At which biaxial strain in the (001) plane does the density of states near the Fermi level of HfVCN (P4/mmm) reach 0.608 states/eV per atom, within 0.006 states/eV per atom? PBE calculations in VASP 6.6.1 answer this. Calculations are limited to the settings -2, -1, 0, +1 and +2 %.

A first calculation at +2 % yields 0.738 states/eV per atom.

Since the first run, at an extreme setting, came out too high, the search can only move in one direction. +1 % is next and yields 0.695 states/eV per atom.

The linear estimate from the last two runs is about -1.0 %, so the next run is at -1 %, the closest available setting: 0.632 states/eV per atom.

From a straight line through the last two points, the target lies at about -1.8 %. At -2 %, the nearest available setting, the run gives 0.610 states/eV per atom.

The result is close enough to 0.608 states/eV per atom, and the search ends here.